### Search over biaxial strain in the (0001) plane for a set volume per atom in In4SbAs2P (R3m)

This brief seeks the biaxial strain in the (0001) plane that brings the volume per atom of In4SbAs2P (R3m) to 29.825 Å³ within 0.060 Å³, using PBEsol in VASP. Calculations are restricted to 0, +1, +2 and +3 %, with no values in between.

The search starts at 0 %, which gives 29.046 Å³. So far the value is too low. It is known that stretching a crystal usually gives it more volume. Accordingly, +1 % is tried next and gives 29.453 Å³.

A linear estimate from the last two runs puts the target near +1.9 %. The closest setting available, +2 %, gives 29.857 Å³. That is close enough to 29.825 Å³, and the search finishes here.